The question was at which thickness of a film with (11-20) faces the ionisation energy of YH2Cl (P6/mmm) reached 5.049 eV, within 0.080 eV. We answered it with r2SCAN calculations in VASP 6.6.1. We could run the calculations at 3.8, 7.6, 11.4 and 15.2 Å and at no other settings.

The search began at 15.2 Å, which gave 4.783 eV. The first run sat at the edge of the available settings, and its value came out too low. That left one side to search. 11.4 Å came next and gave 5.005 eV. With 5.005 eV at 11.4 Å, the target was met. In total we made two runs.